At which biaxial strain in the (110) plane does the density of Lu2ScInN4 (I-4m2) reach 9.45 g/cm³ within 0.02 g/cm³? Determined by calculations with PBEsol in VASP. The available settings are limited to -2.25, -1.5, -0.75 and 0 %.

First run at 0 % gives 9.35 g/cm³.
It is known that stretching a crystal usually lowers its density. With the value too low, this favours -1.5 %, which gives 9.55 g/cm³.
A straight line through the last two runs reaches the target at about -0.75 %. The nearest available setting, -0.75 %, gives 9.45 g/cm³.
That matches 9.45 g/cm³ within tolerance, and the search stops here, after three runs.